PET-OMAD-S calculations in UPET locate the biaxial strain in the (0001) plane that gives Al2GaInP4 (R3m) a maximum zone-centre phonon frequency without LO shift of 454 cm⁻¹, within 1 cm⁻¹. The available runs cover -3, -2, -1 and 0 % and no settings in between.

We start at 0 % and obtain 450 cm⁻¹.

The search opens at the extreme end of the range, and the result there is too low. That leaves settings on one side only. We run −1 % next and obtain 454 cm⁻¹. This is close enough to 454 cm⁻¹ to meet the tolerance, so no further runs follow.